I look for a band gap of 1.5 eV, within 0.1 eV, among 9 crystals that contain beryllium. Each candidate is calculated separately with PBE in VASP.

Each candidate's mean nearest-neighbour distance, taken from earlier calculations, is shown below.

| candidate | mean nearest-neighbour distance (Å) |
|---|---|
| ZnBeO2 (Cm) | 1.744 |
| Zn3Be2Hg3S8 (P3m1) | 2.315 |
| BeInAs (P6_3/mmc) | 2.581 |
| Be2SeS (P-4m2) | 2.158 |
| Be2PtRu (P4/mmm) | 2.420 |
| BeS (NiAs type) | 2.313 |
| BeCuAs (P6_3/mmc) | 2.380 |
| ZnBeCdS3 (P3m1) | 2.263 |
| BeGeAs2 (R3m) | 2.324 |

My choice follows earlier results for crystals that contain beryllium, in which the band gap is mostly smaller where the mean nearest-neighbour distance is larger.

The first calculation, for Be2PtRu, gives 0.0 eV. That is below the target. Next is Be2SeS, with a smaller mean nearest-neighbour distance of 2.158 Å. Result: 2.5 eV. A straight line through the last two results puts the target at a mean nearest-neighbour distance of about 2.263 Å. Of those left, ZnBeCdS3 comes nearest, at 2.263 Å. It gives 1.8 eV. The last two results, joined by a straight line, point to a mean nearest-neighbour distance of about 2.308 Å. I pick BeS, at 2.313 Å, and get 1.5 eV. This is the crystal I was looking for.